I wanted to find, among 10 crystals that contain zinc, one with a minimum optical phonon frequency of 58.0 cm⁻¹ give or take 2.0 cm⁻¹. Each candidate was calculated in turn with PET-MAD-S 1.6 in UPET. From earlier calculations I already had the bulk modulus of each candidate:

```
candidate    structure  bulk modulus (GPa)
ZnRh2Ge3          Fmm2              133.15
Zn3Te2Se         I-4m2               50.29
MgZn2AsP          P3m1               71.96
Mg2Zn3BeTe6       P3m1               42.93
MgZn3Te2Se2       P3m1               47.45
Zn2CdHgS4         P3m1               64.64
ZnAl4Cu           I422              103.13
Mg2Zn2TeSe3       P3m1               48.21
ZnAl7             R-3m               83.70
Sr2ZnP2         I4/mmm               38.74
```

Earlier results for crystals that contain zinc suggest that the minimum optical phonon frequency is mostly higher when the bulk modulus is higher. That guided my choice.

I started with MgZn2AsP, which gives 83.6 cm⁻¹. With the value too high, the next candidate is Zn3Te2Se, with a lower bulk modulus (50.29 GPa). It yields 58.5 cm⁻¹. That matches 58.0 cm⁻¹, so this is the crystal I was after, found in two runs.